Worked example: finding the share of Zr replaced by Lu at which ZrO2 (P2_1/c) reaches a chosen lattice parameter a

In this exercise we ask at which share of Zr replaced by Lu the lattice parameter a of ZrO2 (P2_1/c) reaches 5.35 Å, within 0.01 Å. We answer it with MACE-MPA-0 calculations in MACE. Only the settings 0, 6.25, 12.5 and 25 % are open to us, so we work with these.

Run one is at 12.5 % and yields 5.29 Å.

The result falls short, and we do not yet know which way to move. Trying 6.25 % gives 5.26 Å.

From the last two results, a straight line suggests about 25.0 %. So we try 25 %, the nearest available setting. The result is 5.35 Å.

That is within the tolerance of the target, so no further runs are needed.